We look for the share of Ti replaced by Hf that brings the shear modulus of TiN (rock salt) to 117.62 GPa (tolerance 1.00 GPa), calculating with SevenNet-l3i5 in SevenNet. Runs are only possible at the settings 0, 25, 50, 75 and 100 %.

We start at 50 % and obtain 131.92 GPa. Too high, but one run alone gives no direction. A second run at 0 % gives 140.20 GPa.

The result moved away from the target, and the next run goes the other way, to 75 %. It gives 125.01 GPa. Still short of the target, so we continue in the same direction to 100 % and get 117.91 GPa. This meets the target of 117.62 GPa within tolerance, and the search ends after four runs in total.